# Screening of films that contain bromine for a chosen value of the electron affinity

This search targets an electron affinity of 1.791 eV (within 0.090 eV) among 12 films that contain bromine. I calculate candidates one by one with PBEsol in Quantum ESPRESSO.

The mean nearest-neighbour distance of each candidate is known from earlier calculations and is listed in the table below.

| candidate | crystal structure | film | mean nearest-neighbour distance (Å) |
|---|---|---|---|
| Ca2BrF3(010) | – | 7 Å, Br at the surface | 2.32 |
| Ca2BrN(11-20) | R-3m | 3.7 Å | 2.38 |
| K5Br2Cl3(11-20) | R-3m | 4.5 Å | 2.98 |
| SrCaPBr(110) | P4/mmm | 12.3 Å | 2.92 |
| YTlBr4(010) | Cmmm | 10.5 Å | 2.85 |
| Cs3BrCl2(11-20) | P-3m1 | 9.9 Å | 3.35 |
| Cs2RbBr3(001) | – | 10 Å, Cs at the surface | 3.42 |
| SrBrF(100) | P4/nmm | 8.4 Å | 2.63 |
| CsKBr2(11-20) | P-3m1 | 4.7 Å | 3.16 |
| Si3Br(111) | – | 9 Å, H-capped, Br at the surface | 2.29 |
| BaBiBrO2(100) | I4mm | 6.1 Å | 2.42 |
| LiBr(001) | rock salt | 16.2 Å | 2.65 |

For films that contain bromine, earlier results indicate that the electron affinity is mostly smaller where the mean nearest-neighbour distance is larger. This guides my choice.

A first calculation for BaBiBrO2(100) yields 3.176 eV.

Too high. A crystal with a larger mean nearest-neighbour distance comes next, namely SrCaPBr(110) at 2.92 Å, which gives 2.881 eV.

Since the value is too high, the next candidate should have a larger mean nearest-neighbour distance. I take Cs3BrCl2(11-20) (3.35 Å), which yields 1.300 eV.

The last two results, joined by a straight line, place the target at a mean nearest-neighbour distance of roughly 3.22 Å. I take CsKBr2(11-20), whose mean nearest-neighbour distance of 3.16 Å is closest, and obtain 1.744 eV.

The value agrees with 1.791 eV within the tolerance, so this crystal is the answer to the search.